Which of 13 crystals that contain tin has an effective electron mass of 0.18 mₑ, within 0.01 mₑ? The effective electron mass is calculated with r2SCAN in the unnamed code, one candidate at a time. Geometries were taken from a prior relaxation with PBE. Below is the band gap of each candidate, taken from earlier calculations.

```
candidate   structure  band gap (eV)
GeSn2Te2Se       P3m1          0.503
Hf3GeSn2N8         Pm          1.413
Ge2SnN4           R3m          1.081
ZnSnO3           C2/m          2.097
HfZn2SnO6          R3          3.112
SnPb6Se7       I4/mmm          0.391
MgZnSnO4       Pmc2_1          2.191
Si6SnC7           R3m          1.093
Ge5SnN8            Pm          1.720
Sn3N4          P6_3/m          0.297
GeSnTeSe          R3m          0.534
HfGeSn4N8          Pm          0.752
HfGe2SnO8          Cm          2.740
```

Earlier results for crystals that contain tin show that those with a larger band gap mostly have a larger effective electron mass. This trend guided the choice of candidates.

First, SnPb6Se7 is calculated: 0.15 mₑ.

The result falls short of the target. HfGeSn4N8, whose band gap is larger at 0.752 eV, follows and gives 0.18 mₑ.

This crystal satisfies the target, and no further candidates are needed.